We looked among 12 crystals of space group Pmm2 for one whose density came to 5.0 g/cm³, within 0.2 g/cm³, calculating one candidate after another with PBE in VASP 6.6.1.

For each candidate, the mean atomic mass was known beforehand:

```
candidate	mean atomic mass (u)
Ti2B3	26
Al3BP4	27
Ga4Sb3P	84
CrIn2N2	62
ZnBe2Te4S	78
HfGe3	99
Al3Si2N3	22
Al3BN2	20
Pd4B	87
Sr2AlO	55
HfSn3O8	55
WC3	55
```

Previous calculations on crystals of space group Pmm2 had shown a tendency for the density to be higher when the mean atomic mass was higher. That tendency guided which candidate came next.

Pd4B was calculated first. Its density came to 9.9 g/cm³. That was too high, so the next candidate had a lower mean atomic mass: Al3BP4, with 27 u. It gave 2.4 g/cm³. The result fell short, so a crystal with a higher mean atomic mass came next. Sr2AlO, at 55 u, gave 3.6 g/cm³. A straight line through the last two results put the target at a mean atomic mass of about 88 u. Of the remaining candidates, Ga4Sb3P came nearest, with 84 u, and it gave 5.1 g/cm³. The match was close enough to 5.0 g/cm³, and the search among the crystals ended with this one.